Setting the biaxial strain in the (0001) plane to reach a chosen density in TiCoSi (P-62m)

This section looks at the density of TiCoSi (P-62m). We look for the biaxial strain in the (0001) plane where it equals 6.028 g/cm³, within 0.010 g/cm³. All runs use PET-OMat-S in UPET. Only the following settings are possible for the runs: -4.5, -3, -1.5 and 0 %.

The first run is at 0 %. It gives 5.756 g/cm³.

It is known that stretching a crystal usually lowers its density. The current value is too low, so the next setting was −1.5 %. This run gave 5.838 g/cm³.

Fitting a straight line to the last two runs, we expect the target at about −5.0 %. We run at −4.5 %, as close as we can get. The result is 6.023 g/cm³.

This is within the tolerance of the target, so the search ends.